This search covers 10 crystals that contain nitrogen. The target is a minimum direct gap of 3.54 eV, within 0.20 eV. G0W0@PBE calculations in VASP are run for one candidate at a time. Before these calculations, all structures had been relaxed with PBE.

For every candidate, the mean atomic mass is known in advance. It is listed below.

| candidate | mean atomic mass (u) |
|---|---|
| Sc2AlInN4 (P3m1) | 36.0 |
| AlN (NiAs type) | 20.5 |
| ScAl3N4 (Pm) | 22.7 |
| AlB3N4 (P3m1) | 14.4 |
| Al2BN3 (P3m1) | 17.8 |
| HfSiGe2N4O2 (P1) | 44.0 |
| TaNbAl2N4O2 (P1) | 41.6 |
| Sc3InN4 (P4/mmm) | 38.2 |
| SnPN3 (Amm2) | 38.3 |
| YAl3N4 (P3m1) | 28.2 |

Among crystals that contain nitrogen, a higher mean atomic mass mostly goes with a smaller minimum direct gap. The search uses this rule to choose the next candidate. The calculation for Sc2AlInN4 comes first. It yields 2.43 eV. Too low, so we move to a lower mean atomic mass. The candidate is YAl3N4, at 28.2 u. The calculation yields 3.64 eV. This is the crystal that was looked for. No further candidates need to be checked.